Using SCAN in GPAW 26.7.0, the band gap was computed candidate by candidate to find, among 14 crystals that contain germanium, one at 4.586 eV within 0.200 eV. The geometries were taken from an earlier relaxation with PBE.

For all candidates, the mean atomic mass was available beforehand and is listed below.

| candidate | mean atomic mass (u) |
|---|---|
| WSiGe (I4mm) | 94.9 |
| Si3Ge (R3m) | 39.2 |
| ZrTiGe2O6 (Fm-3m) | 38.0 |
| Sc2GeTe3Se (Imm2) | 89.2 |
| Ni4Si3Ge (Pm) | 49.0 |
| TiGe2O6 (C222) | 32.1 |
| Zr3GeO8 (Amm2) | 39.5 |
| Ge7Sn (Pmm2) | 78.4 |
| Si2GeC (P-4m2) | 35.2 |
| ZnGeN2 (R-3m) | 41.5 |
| TiGe2O6 (C2) | 32.1 |
| NbWSi2Ge2 (Cmmm) | 79.7 |
| W2MoGe6 (C222) | 99.9 |
| GeO2 (I4_1/amd) | 34.9 |

For crystals that contain germanium, earlier results indicated that the band gap was mostly smaller when the mean atomic mass was higher. The choice of candidates followed this trend. First, 0.975 eV was obtained for ZnGeN2. The result fell short of the target, so a candidate with a lower mean atomic mass was calculated next. For TiGe2O6 (C222), with 32.1 u, the result was 4.461 eV. The search among crystals ended here, as this candidate matched the target within the tolerance.